For GeO2 (rutile), the aim is a volume per atom of 9.48 Å³, within 0.02 Å³, and the biaxial strain in the (001) plane needed for it is sought through calculations with PBEsol in Quantum ESPRESSO. Runs could be performed at -1.5, -0.75, 0, +0.75 and +1.5 % and at no other settings.

The first run, at +1.5 %, gives 9.64 Å³. Here the value was too high, and stretching a crystal usually gives it more volume. The next setting chosen on that basis was 0 %, giving 9.44 Å³. Since the results at 0 % and +1.5 % bracket the target, +0.75 %, which lies between them, comes next and gives 9.54 Å³. Although the results for 0 % and +0.75 % enclose the target of 9.48 Å³, neither lies within the tolerance, and no setting between them is available. The nearer one, 0 %, gives 9.44 Å³. Interpolating linearly suggests a setting of about +0.30 %.